The aim of this series is to determine at which biaxial strain in the (0001) plane the effective hole mass of GaAgO2 (P6_3/mmc) reaches 1.290 mₑ, within 0.010 mₑ. Calculations with PBE in FLEUR MaX-R8.1 are used to answer this. Calculations can be carried out only at the following settings: -3.6, -2.4, -1.2 and 0 %.

The initial run was made at 0 % and produced 1.491 mₑ. The first run used the setting at one end of the range, and its value came out too high. That leaves only the settings on one side, so −2.4 % is tried next. It gives 1.296 mₑ. The result is within the tolerance, so no further runs are required.